Tuning the elastic constant C11 of MoSi2 (I4/mmm) by pressure

The aim is the pressure that brings the elastic constant C11 of MoSi2 (I4/mmm) to 498.2 GPa within 4.0 GPa. The calculations use PBEsol in VASP. Calculations are available only at 0, 5, 10 and 15 GPa.

A first run at 5 GPa returns 445.0 GPa. This is below the target, and a single run does not show which way to move, so a second run is made at 10 GPa. It gives 472.7 GPa. A straight line through the last two runs reaches the target at about 14.6 GPa. The nearest available setting, 15 GPa, gives 499.4 GPa. This value falls within the tolerance, and no further runs are needed.